## Which of the crystals of three elements has the wanted band gap

The band gap is to be 1.9 eV, within 0.1 eV, for one of 14 crystals of three elements. Candidates are calculated singly with SCAN, using GPAW 26.7.0. All structures were first relaxed using r2SCAN+D3(BJ). The mean atomic mass, already known for each candidate, is listed below.

\begin{tabular}{lr}
\hline
candidate & mean atomic mass (u) \\
\hline
GaInS2 (P3m1) & 62.17 \\
GaIn3Se4 (Pm) & 91.26 \\
ScInSe3 (P3m1) & 79.34 \\
GaInS2 (P6\_3mc) & 62.17 \\
Sn3Se4S2 (P-3m1) & 81.79 \\
Ge3Se4S2 (P-3m1) & 66.43 \\
InB5N6 (P-62m) & 21.08 \\
Ga4Se3S (P3m1) & 68.48 \\
Ga3InTe4 (P3m1) & 104.30 \\
PtTeSe (P3m1) & 133.88 \\
Sn3Se2S4 (P-1) & 71.37 \\
Ga3InS4 (P3m1) & 56.53 \\
Ga2TeS (R3m) & 74.78 \\
ScInS3 (P3m1) & 51.19 \\
\hline
\end{tabular}

For crystals of three elements, earlier results show the band gap is mostly smaller where the mean atomic mass is higher. That points the way.

Candidate 1 is Ga2TeS, with a band gap of 0.9 eV. The value is too low. Moving to a lower mean atomic mass, ScInS3 (51.19 u) gives 1.8 eV. That is close enough to the target, so this crystal is the answer.